Which of 8 films with (100) faces has an ionisation energy of 4.6 eV, within 0.1 eV? I calculate the ionisation energy one candidate at a time with PBEsol in SIESTA. The geometries come from an earlier relaxation with r2SCAN.

The table below lists the band gap of every candidate, taken from earlier calculations.

| candidate | crystal structure | film | band gap (eV) |
|---|---|---|---|
| AlGa2N3(100) | Cmc2_1 | 9.5 Å | 2.304 |
| Mg4ZnO5(100) | C2/m | 17.2 Å | 0.276 |
| CaSO4(100) | Cmcm | 10.5 Å | 5.870 |
| ZrSiGe2O8(100) | Cmmm | 9.3 Å | 0.974 |
| Al2Ga3Sb5(100) | Imm2 | 8.7 Å | 0.747 |
| GeO2(100) | rutile | 6.6 Å | 2.316 |
| LaBC(100) | I4mm | 9.9 Å | 0.407 |
| Al5As3P2(100) | I-4m2 | 4.0 Å | 2.052 |

Guide for the choice: in earlier results for films with (100) faces, crystals with a larger band gap have mostly had a higher ionisation energy.

I start with ZrSiGe2O8(100), which gives 6.9 eV.

The result is above the target. Next is LaBC(100), whose band gap is smaller at 0.407 eV. It gives 2.1 eV.

Drawing a straight line through the last two points, I expect the target at a band gap of roughly 0.702 eV. I pick Al2Ga3Sb5(100) (0.747 eV) and get 4.6 eV.

The result is close enough to 4.6 eV. I take this crystal as the answer.